The task was to find the pressure that brought the lattice parameter a of LaPb3 (Cu3Au type) to 4.72 Å, within 0.01 Å. Calculations were done with PBEsol in SIESTA. The search was limited to the settings for which runs were possible, namely 0, 2, 4 and 8 GPa.

A first run at 0 GPa gave 4.91 Å. 2 GPa came next and gave 4.85 Å. It was chosen because the value had been too high and pressure usually shortens the lattice parameters. Following a straight line through the previous two runs to about 6.3 GPa, we ran at the nearest setting, 8 GPa, and obtained 4.72 Å. It was within the tolerance, so the search stopped there.